The search covers 13 crystals that contain titanium. The target is a mean nearest-neighbour distance of 2.7667 Å with a tolerance of 0.0300 Å, and each candidate is calculated singly with PBE in Quantum ESPRESSO. The table below lists the candidates together with their mean atomic mass, which is already known.

| candidate | structure | mean atomic mass (u) |
|---|---|---|
| TiNiSi | Pnma | 44.9 |
| HfTi3Si4 | Pmmm | 54.3 |
| Hf2Ti3N5 | R-3m | 57.1 |
| TiZn3 | Cu3Au type | 61.0 |
| TiMoC | P3m1 | 51.9 |
| TiGeO4 | F-43m | 30.7 |
| ZrTi2GeO8 | P2 | 32.3 |
| Ti4WC5 | R-3m | 43.5 |
| Sr2ZrTiO6 | P4/mmm | 41.0 |
| Ti4Mo2CN | P-3m1 | 51.2 |
| TiAl2Cu | R3m | 41.3 |
| TiNb2CN2 | P-3m1 | 45.6 |
| ZrTi2MoC4 | C2/m | 41.4 |

The choice among candidates rests on a trend seen earlier for crystals that contain titanium. There, a larger mean nearest-neighbour distance mostly accompanies a higher mean atomic mass. For the first candidate, TiNiSi, the mean nearest-neighbour distance is 2.4010 Å. Since the result is too low, a candidate with a higher mean atomic mass is chosen. Hf2Ti3N5 has a mean atomic mass of 57.1 u and gives 2.1764 Å. The result for Hf2Ti3N5 moved away from the target, against the rule of thumb. The mean atomic mass is therefore not all that counts. The search goes on. Since the result is too low, a candidate with a higher mean atomic mass is chosen. TiZn3 has a mean atomic mass of 61.0 u and gives 2.7724 Å. With this result the sought crystal is found. The search is complete.